### Target density of NaMgHBr2 (Pmmm): search over pressure

Calculations with PBEsol in VASP were used to determine the pressure at which the density of NaMgHBr2 (Pmmm) reaches 3.38 g/cm³, within 0.01 g/cm³. No settings other than 0, 0.5, 1, 1.5 and 2 GPa were considered in the calculations.

A first run is made at 0 GPa. It gives 3.33 g/cm³. The next run used 0.5 GPa, which gave 3.38 g/cm³. This setting was chosen on the side indicated by physics, since pressure raises the density and the preceding value was too low. The target 3.38 g/cm³ is thereby reached within the tolerance, and no further runs were made.